# Selecting from crystals that contain selenium by mean nearest-neighbour distance

Which of 12 crystals that contain selenium has a mean nearest-neighbour distance within 0.010 Å of 2.195 Å? Candidates are calculated one by one with PET-OMat-S+D3(BJ) in UPET 0.3.1. The candidates and their known mean atomic mass are as follows.

```json
[
  {"candidate": "SeS", "structure": "P2", "mean atomic mass (u)": 55.5},
  {"candidate": "W2Te3Se", "structure": "P-6m2", "mean atomic mass (u)": 138.2},
  {"candidate": "Zn2CdSeS2", "structure": "P3m1", "mean atomic mass (u)": 64.4},
  {"candidate": "ZrHfSe4", "structure": "P-4m2", "mean atomic mass (u)": 97.6},
  {"candidate": "Ga2CdSe4", "structure": "I-4", "mean atomic mass (u)": 81.1},
  {"candidate": "W2Se3S", "structure": "C2/m", "mean atomic mass (u)": 106.1},
  {"candidate": "GaIn5Te3Se3", "structure": "Cm", "mean atomic mass (u)": 105.3},
  {"candidate": "SrMgSe2", "structure": "R-3m", "mean atomic mass (u)": 67.5},
  {"candidate": "Si4Se7S", "structure": "P3m1", "mean atomic mass (u)": 58.1},
  {"candidate": "ZnGa2Se4", "structure": "I-4", "mean atomic mass (u)": 74.4},
  {"candidate": "ZnGaCuSe3", "structure": "Cm", "mean atomic mass (u)": 72.6},
  {"candidate": "SnSeS", "structure": "Cm", "mean atomic mass (u)": 76.6}
]
```

To steer the search, the trend from earlier results for crystals that contain selenium is used. Where the mean atomic mass is higher, the mean nearest-neighbour distance is mostly larger as well.

The first candidate is SrMgSe2, with a mean nearest-neighbour distance of 2.852 Å. Above target. Next is SeS, chosen for its lower mean atomic mass (55.5 u), with the result 2.190 Å. This is within the tolerance. The search ends after two runs with this crystal.